Sought is a crystal among 13 films with (110) faces that contain ruthenium whose work function is 4.4 eV (within 0.1 eV). Candidates are calculated one after the other with r2SCAN, using the unnamed code.

From earlier calculations, the following values of mean nearest-neighbour distance are available for the candidates:

```
candidate           crystal structure                     film  mean nearest-neighbour distance (Å)
Ti2FeRu(110)                        –   8 Å, Ru at the surface                                2.528
Al2RhRu(110)                   P4/mmm                    4.2 Å                                2.528
Al2NiRu(110)                   P4/mmm                    6.3 Å                                2.491
Ta10NiRuW8(110)                     –   9 Å, Ni at the surface                                2.691
TiNbPtRu(110)                       –   9 Å, Pt at the surface                                2.622
Ni2Ir7Ru5Si14(110)                  –  15 Å, Ni at the surface                                2.443
RuOsB4(110)                      Pmm2                    7.3 Å                                1.891
TiNbIrRu(110)                       –   9 Å, Ir at the surface                                2.625
Sc3AuRu2(110)                  P4/mmm                    9.2 Å                                2.710
VRu(110)                    CsCl type                   12.6 Å                                2.523
Ru(110)                           fcc                   16.0 Å                                2.609
RuO2(110)                        Pa-3                    5.1 Å                                1.884
Al5CoRu4(110)                  P4/mmm                    4.2 Å                                2.502
```

Earlier results for films with (110) faces that contain ruthenium show that those with a larger mean nearest-neighbour distance mostly have a smaller work function. This was used to guide the choice of candidates.

A first calculation for RuOsB4(110) yields 5.4 eV. The result is above the target. TiNbIrRu(110), whose mean nearest-neighbour distance is larger (2.625 Å), is calculated next, and 4.3 eV is obtained. This crystal matches the target of 4.4 eV within the tolerance and is taken as the result of the search.